# Searching among films with (010) faces that contain tungsten for a chosen surface energy

This study searches among 10 films with (010) faces that contain tungsten for one with a surface energy of 2.59 J/m², to within 0.03 J/m², calculating candidates one by one with SevenNet-l3i5 in SevenNet.

The mean nearest-neighbour distance of each candidate is already known from earlier calculations and is listed in the table below.

| candidate | crystal structure | film | mean nearest-neighbour distance (Å) |
|---|---|---|---|
| WMo2(010) | Fmmm | 6.7 Å | 2.67 |
| ZnWO4(010) | P2/c | 11.6 Å | 1.90 |
| W4Mo(010) | Fmmm | 6.7 Å | 2.66 |
| NbW2Mo2(010) | Cm | 9.0 Å | 2.69 |
| TaNbW2Mo2(010) | Amm2 | 4.5 Å | 2.69 |
| NbW(010) | Cmme | 4.6 Å | 2.70 |
| Ti2WMoC4(010) | C2/m | 6.1 Å | 2.04 |
| CuW(010) | Cmme | 8.2 Å | 2.53 |
| Nb2WCN2(010) | Amm2 | 7.3 Å | 2.14 |
| W2MoSi4Ge2(010) | Imm2 | 4.9 Å | 2.52 |

Earlier results for films with (010) faces that contain tungsten show that those with a larger mean nearest-neighbour distance mostly have a higher surface energy. This trend guides the choice of the next candidate.

For NbW2Mo2(010), the first candidate, the result is 2.76 J/m². As the result exceeds the target, we turn to a crystal with a smaller mean nearest-neighbour distance, namely W4Mo(010) (2.66 Å), which yields 3.02 J/m². The result for W4Mo(010) moved away from the target, contrary to the rule of thumb, so the mean nearest-neighbour distance is evidently not all that counts. The search continues. As the result exceeds the target, we turn to a crystal with a smaller mean nearest-neighbour distance, namely W2MoSi4Ge2(010) (2.52 Å), which yields 2.02 J/m². To raise the value toward the target, we move to a larger mean nearest-neighbour distance with CuW(010), whose mean nearest-neighbour distance is 2.53 Å. Its result is 2.60 J/m². This crystal is therefore the one that was looked for, and the search ends here.